### Zn3P2 (P4_2/nmc): minimum direct gap against biaxial strain in the (001) plane

The goal is a minimum direct gap of 0.97 eV for Zn3P2 (P4_2/nmc), within 0.01 eV. The setting varied is the biaxial strain in the (001) plane. Calculations use G0W0@r2SCAN in VASP. The calculations start from structures that had already been relaxed with HSE06. Only the settings -3, -2, -1 and 0 % are available for runs.

A first calculation is made at 0 %. It returns 0.99 eV.

The first run used the setting at one end of the range, and its value is too high. Only settings on one side of it remain. The next run uses −2 %. It gives 0.86 eV.

The target lies between the results at −2 % and 0 %. The next run is at −1 %, between these two settings. It gives 0.97 eV.

The result is close enough to the target. The search finishes after three runs.